This search covers 12 films that contain cadmium, and the aim is an ionisation energy of 5.92 eV within 0.05 eV. Candidates are calculated one by one with r2SCAN in the unnamed code.

Earlier calculations give the mean nearest-neighbour distance of each candidate, as listed below.

```
candidate	crystal structure	film	mean nearest-neighbour distance (Å)
Cd4TeS3(11-20)	R-3m	3.9 Å	2.52
Cd4HgTe4Se(100)	Imm2	4.5 Å	2.70
Zn2CdSe3(10-10)	P6_3mc	7.1 Å	2.43
ZnCdSeS(11-20)	R3m	8.0 Å	2.41
CdHg2Te2Se(11-20)	P3m1	4.6 Å	2.68
CdTe(10-10)	P3_121	17.0 Å	2.79
CdGeN2(010)	Pna2_1	13.7 Å	1.93
Cs4CdAsP(11-20)	R3m	6.2 Å	3.06
MgCd5SeS5(10-10)	P31m	6.2 Å	2.47
HfCdO3(11-20)	R3c	5.5 Å	2.03
Cd5Se4S(100)	Imm2	6.5 Å	2.56
Mg2CdHgTe4(11-20)	P3m1	6.9 Å	2.76
```

Among films that contain cadmium, a larger mean nearest-neighbour distance has mostly gone with a lower ionisation energy in earlier results. The choice of candidates follows this trend. First in line is Mg2CdHgTe4(11-20), whose ionisation energy is 5.69 eV. With the result too low, Cd4HgTe4Se(100) is chosen for its smaller mean nearest-neighbour distance of 2.70 Å. It yields 5.62 eV. Contrary to expectation, the value for Cd4HgTe4Se(100) is further from the target, showing that the mean nearest-neighbour distance is not the only factor. The search continues from here. With the result too low, Cd5Se4S(100) is chosen for its smaller mean nearest-neighbour distance of 2.56 Å. It yields 5.92 eV. Here the search stops, since this crystal meets the target within the tolerance.